This memo reports a search among 8 point defects in crystals that contain selenium for one with a change in volume per atom of -1.013 %, to within 0.200 %. Candidates are calculated one after another with PBEsol using VASP. The table below lists the distance to the site's neighbours of each candidate, taken from earlier calculations.

| candidate | crystal structure | defect | mean distance to neighbours (Å) |
|---|---|---|---|
| InCuSe2 | I-42d | Al-doped, cell of 32 atoms | 2.44 |
| Bi2SbSe3 | P-3m1 | Ge-doped, cell of 24 atoms | 2.88 |
| Cd3Te2Se | Imm2 | 10% Sb | 2.73 |
| Cu2SeBr | R3m | 14.3% Cl | 2.36 |
| ZnCdHgSe3 | Imm2 | Ga-doped, cell of 30 atoms | 2.47 |
| Na2Ag2TeSe | P4mm | As-doped, cell of 24 atoms | 2.91 |
| CrAgSe2 | R3m | Rb-doped, cell of 28 atoms | 3.01 |
| ZnCu2SiSe4 | I-4 | Bi-doped, cell of 32 atoms | 2.72 |

Within point defects in crystals that contain selenium, the distance to the site's neighbours and the change in volume per atom have tended to rise together: those with a larger distance to the site's neighbours mostly have a larger change in volume per atom. This informs the choice. The first candidate is Cd3Te2Se with 10% Sb, and its change in volume per atom comes out as -0.301 %. Too high. Moving to a smaller distance to the site's neighbours, the next candidate is Bi-doped ZnCu2SiSe4 (2.72 Å), which gives 3.455 %. The result for Bi-doped ZnCu2SiSe4 moved away from the target, against the rule of thumb, so distance to the site's neighbours is not all that counts. The search continues. With the result too high, the search moves to Cu2SeBr with 14.3% Cl, whose distance to the site's neighbours is 2.36 Å, a smaller value. It yields -1.001 %. This is the crystal the search was looking for, so it ends here.